## Search for a target electron affinity among films that contain antimony

Among 11 films that contain antimony, one with an electron affinity of 3.91 eV within 0.03 eV is sought. Each candidate is calculated separately using HSE06 in VASP. The geometries were taken from earlier relaxations with LDA. For each candidate, the band gap is already known from earlier calculations and is shown in the table.

```
candidate         crystal structure                    film  band gap (eV)
Ga3SbP2(11-20)                 P3m1                   6.0 Å           0.79
Ga4SbAsP2(11-20)                  –  8 Å, As at the surface           1.59
Bi3SbTe5Se(010)                  Cm                   8.6 Å           0.78
Al5InSb6(10-10)                P31m                   6.5 Å           1.11
GaSb(110)               zinc blende                  10.7 Å           1.03
Sb4Te3S3(010)                  C2/m                   8.1 Å           1.32
AlGaSbAs(11-20)                P3m1                   8.3 Å           1.63
BiSb(11-20)                     R3m                   8.8 Å           0.32
InSb(110)               zinc blende                  11.4 Å           1.16
IrSbS(100)                   Pmn2_1                   3.8 Å           0.65
B2SbAs(11-20)                   R3m                   3.5 Å           1.83
```

The choice was guided by earlier results for films that contain antimony, in which a larger band gap mostly comes with a smaller electron affinity.

The search begins with BiSb(11-20), which gives 4.18 eV. Because the result is too high, IrSbS(100) is calculated next, as its band gap of 0.65 eV is larger. It gives 4.45 eV. Contrary to the rule of thumb, IrSbS(100) gives a value further from the target, so band gap is not the only factor. Since the value is too high, the next candidate should have a larger band gap. Sb4Te3S3(010) (1.32 eV) is chosen and gives 3.89 eV. Since the result agrees with 3.91 eV, this crystal is the one that was looked for.